In this exercise, the share of Se replaced by N is varied until the longitudinal speed of sound of ScSe (rock salt) lies within 0.20 km/s of 8.29 km/s. The longitudinal speed of sound is calculated with PET-OMAD-S in UPET. Runs can only be set up at the following settings: 0, 25, 75 and 100 %.

Starting at 0 %, the result is 5.37 km/s. Since the starting setting was an extreme one and its result came out too low, the search can only move in one direction. Trying 75 % gives 8.30 km/s. Since this is within the tolerance, no further runs are needed. In total the search took two runs. Exactly 8.29 km/s corresponds, by interpolation between the runs, to about 74.7 %.